Our question concerns TaVN2 (P-6m2): what biaxial strain in the (0001) plane brings its strain normal to the plane to -0.558 %, give or take 0.060 %? To find out, we run r2SCAN calculations in VASP 6.6.1. For this task, the runs have been set up at -2, -1, +1 and +2 % and at no other settings.

We begin with a run at +1 %, which gives -0.308 %.

Our current result is too high, and we know that a crystal that is stretched in a plane usually gets thinner across it. This tells us which side of the range to search, and the next run, with +2 %, gives -0.590 %.

This meets the target of -0.558 % within the tolerance, and the search is complete.